One candidate at a time, the formation energy of 13 crystals of four elements is calculated with optB88-vdW in SIESTA until one comes to -0.519 eV/atom within 0.100 eV/atom. Known values of mean atomic mass for all candidates are as follows.

```
candidate    structure  mean atomic mass (u)
AlGa2SbAs2       I-4m2                 73.01
BaCaTi2O6         P4mm                 36.91
Pd2Bi2TeSe        P2_1                139.56
LiLuH2F2           R3m                 36.99
Y2TiPbO6           R32                 52.89
Ba2TiTaO6       P4/mmm                 59.95
NiPtSiGe            Pm                 88.62
ZrWTe2S2         P-6m2                 99.06
Ba2TiSnO6        Fm-3m                 53.72
ZrNbTe2S2        P-6m2                 83.91
TaSi4Ge2C3         R3m                 47.46
Ge2BiSb3Se8       C222                 96.52
CdHgSeS            R3m                106.01
```

The choice is guided by earlier results for crystals of four elements: where the mean atomic mass is higher, the formation energy is mostly higher too. First comes Pd2Bi2TeSe. Its formation energy is -0.293 eV/atom. Above target. Next is CdHgSeS, whose mean atomic mass is lower, at 106.01 u. It returns -0.516 eV/atom. This crystal is the one sought, and the search ends.